We have 11 crystals with the cubic Laves structure that contain oxygen. We want one with a volume per atom of 9.13 Å³, give or take 0.60 Å³. Each candidate is calculated in turn, using PBE in VASP 6.6.1. To guide the choice, we use the mean atomic mass. It is known for all candidates, as listed below.

```
candidate,mean atomic mass (u)
InO2,48.94
Zr2O,66.15
SnO2,50.24
TlO2,78.79
In2O,81.88
BO2,14.27
AlO2,19.66
Zn2O,48.92
Mg2O,21.54
Ca2O,32.05
CO2,14.67
```

In earlier results for crystals with the cubic Laves structure that contain oxygen, mean atomic mass and volume per atom mostly rise together. So we pick candidates by their mean atomic mass.

Our first calculation is for In2O. It gives 23.75 Å³.

Above the target, so the next candidate should have a lower mean atomic mass. Mg2O, at 21.54 u, gives 17.54 Å³.

Since the value exceeds the target, the next candidate should have a lower mean atomic mass. This is CO2, at 14.67 u, which yields 8.73 Å³.

This crystal is the one we were looking for.